### Finding the share of Te replaced by Se that gives Bi2Te3 (R3m) the mean nearest-neighbour distance we want

Suppose we want the mean nearest-neighbour distance of Bi2Te3 (R3m) to be 3.013 Å, give or take 0.010 Å. What share of Te replaced by Se is needed? Calculations with r2SCAN+D3(BJ), using the unnamed plane-wave code, will tell us. Each calculation has to use one of the settings listed here: 0, 33.3, 66.7, 83.3 and 100 %.

Our first calculation is at 100 %. The result is 2.894 Å.
Because the first run was already at an extreme setting and came out too low, only settings in the other direction remain. We therefore move to 66.7 %, which gives 2.926 Å.
The direction was right and the step too small, so we try 33.3 % next. It gives 3.010 Å.
The result is close enough to the target value of 3.013 Å, so no further runs are needed.